# Formation energy across crystals that contain magnesium: finding a suitable candidate

Among 10 crystals that contain magnesium, we want the one whose formation energy lies within 0.090 eV/atom of −3.535 eV/atom. We calculate the formation energy for one candidate at a time with PBE, using GPAW 26.7.0.

The mean nearest-neighbour distances of the candidates, known from earlier calculations, are as follows:

| candidate | mean nearest-neighbour distance (Å) |
|---|---|
| MgAg4Sn (F-43m) | 2.93 |
| LaMgTlMoO6 (F-43m) | 2.12 |
| MgPbSe2 (P3m1) | 2.69 |
| MgCdPb2O6 (R3) | 2.15 |
| Mg2Bi (I4/mmm) | 3.25 |
| MgF2 (rutile) | 2.02 |
| SrMgBr4 (R-3m) | 2.85 |
| MgCu2 (cubic Laves) | 2.64 |
| K2MgI4 (I4/mmm) | 3.09 |
| MgCd3S4 (Amm2) | 2.51 |

We rely on a trend seen earlier for crystals that contain magnesium: where the mean nearest-neighbour distance is larger, the formation energy is mostly higher as well. This helps decide which candidate comes next. The first candidate is MgCd3S4, and its formation energy comes out at −0.852 eV/atom. Too high. We move to a crystal with a smaller mean nearest-neighbour distance, namely MgF2 (2.02 Å), which gives −3.515 eV/atom. That result is within the tolerance, so this crystal is the one sought.